## Searching among films that contain indium for a target band gap

To find which of 10 films that contain indium reaches a band gap of 0.291 eV within 0.050 eV, the candidates are calculated one by one with PBE in VASP.

For each candidate, the mean nearest-neighbour distance is already known from earlier calculations and is given in the following table.

```
candidate       crystal structure                     film  mean nearest-neighbour distance (Å)
InN(11-20)                      –   7 Å, In at the surface                                2.123
In3AsPN(010)                   Cm                    8.1 Å                                2.300
InSn(10-11)                     –  12 Å, Sn at the surface                                3.165
InSb(10-10)              wurtzite                   16.1 Å                                2.850
Y3Sc2InN6(010)                  –    7 Å, Y at the surface                                2.310
GaInP2(100)                Pmn2_1                    6.1 Å                                2.405
InCuTe2(010)                 C2/m                    4.1 Å                                2.520
AlInAs2(11-20)                R3m                    8.4 Å                                2.514
MgInPd2(110)                    –   9 Å, In at the surface                                2.731
In3NiAg(11-20)               P3m1                    4.6 Å                                2.716
```

For films that contain indium, earlier results indicate that a larger mean nearest-neighbour distance usually comes with a smaller band gap. The search uses this as a guide. The first candidate is In3AsPN(010), with a band gap of 0.795 eV. Next comes AlInAs2(11-20), chosen for its larger mean nearest-neighbour distance of 2.514 Å because the last result was too high, and it yields 1.244 eV. The result for AlInAs2(11-20) moved away from the target, against the rule of thumb, so mean nearest-neighbour distance is not all that counts. The search continues. To bring the value down, the next candidate is InSn(10-11), whose mean nearest-neighbour distance is larger at 3.165 Å. The result is 0.000 eV. The result is too low, so the next candidate should have a smaller mean nearest-neighbour distance: InSb(10-10), at 2.850 Å, which gives 0.284 eV. Here the tolerance is met, and this crystal is the one that was looked for.